At what share of Se replaced by S does the band gap of SrSe (rock salt) come to 2.609 eV (within 0.010 eV)? To find out, we ran r2SCAN+D3(BJ) calculations in VASP. Runs can only be done at the following settings: 0, 25, 50, 75 and 100 %.

The first result, at 50 %, is 2.721 eV. The value is too high, but one run does not show the direction. We try 100 % next and get 2.870 eV.

Moving the other way, the run at 0 % gives 2.612 eV. With that, the result is inside the tolerance and no further runs are needed.